Searching among crystals of space group R32 for a crystal with a chosen formation energy

Among 11 crystals of space group R32, one with a formation energy of -2.11 eV/atom within 0.10 eV/atom is sought. The calculations use r2SCAN in VASP, one candidate at a time.

Listed here is mean nearest-neighbour distance for the candidates, as found in earlier calculations.

| candidate | mean nearest-neighbour distance (Å) |
|---|---|
| ZrBe5 | 2.3338 |
| ZnSiO3 | 1.8328 |
| Cr3Mo3Ge2 | 2.4370 |
| Mg3Zn3Se5O | 2.3441 |
| ZrIn2PbO6 | 2.0904 |
| Ta3CN2 | 2.2383 |
| ScAlO3 | 1.9553 |
| CdSiO3 | 1.8924 |
| Ag3SBr | 2.5666 |
| Cu5Sn | 2.6058 |
| SrHfAl2O6 | 1.9534 |

Earlier results for crystals of space group R32 show that those with a larger mean nearest-neighbour distance mostly have a higher formation energy. This guides the choice among the candidates. For the first candidate, Cr3Mo3Ge2, the formation energy comes out at 0.01 eV/atom. Too high. Next is ScAlO3, whose mean nearest-neighbour distance of 1.9553 Å is smaller, with a result of -3.53 eV/atom. Next, ZrIn2PbO6 is chosen, since its mean nearest-neighbour distance of 2.0904 Å lies nearest to the 2.1485 Å given by a straight line through the last two results. It gives -2.04 eV/atom. Here the result is within the tolerance around the target -2.11 eV/atom, so this is the crystal sought.